Among 16 crystals that contain phosphorus, I wanted one with a minimum direct gap of 1.108 eV, to within 0.060 eV. The minimum direct gap was calculated with PBE in VASP for one candidate at a time.

For each candidate the mean atomic mass is already known and given here.

```
candidate           mean atomic mass (u)
CsPH2O4 (P2_1)                        29
Al5As3P2 (R3m)                        42
Zn2GeP2Cl2 (C2)                       48
Al4SbAs2P (Cm)                        51
Mg4PBr5 (P-62m)                       53
In5PS4Cl2 (Amm2)                      67
B4SbAs2P (Pmm2)                       43
Na4P3Br3 (Imm2)                       42
Al3GaSb2P2 (P-4m2)                    57
Y2Mg3P4 (P-43m)                       42
Li6LaYP4 (P2/m)                       33
Ga2PN (P-4m2)                         46
SrCd2P2 (P-3m1)                       75
MgGePN (P3m1)                         35
GaCuPCl (R3m)                         50
AlIn2As2P (I-4m2)                     73
```

The choice follows a trend seen earlier among crystals that contain phosphorus, where a higher mean atomic mass mostly goes with a smaller minimum direct gap.

The first candidate is AlIn2As2P, and its minimum direct gap comes out as 0.445 eV.

Below the target, so I went to a lower mean atomic mass. In5PS4Cl2 (67 u) gives 1.072 eV.

That matches the target of 1.108 eV within the tolerance, so this crystal is the one, found after two runs.